A uniaxial stress of 1.2 GPa, within 0.2 GPa, is targeted for Fe5Co4Ni3Pt2 (P4mm) by varying the strain along [001] under uniaxial stress. All runs were made in LAMMPS with EAM. It should be kept in mind that calculations are possible at -3, -1.5, +1.5 and +3 % and at no other settings.

Starting at -3 %, the result is -2.4 GPa.

The value so far is too low. Since more stretching needs more tensile stress, the next run uses +1.5 %, which gives 1.2 GPa. This falls within the tolerance, so the search is complete after two runs.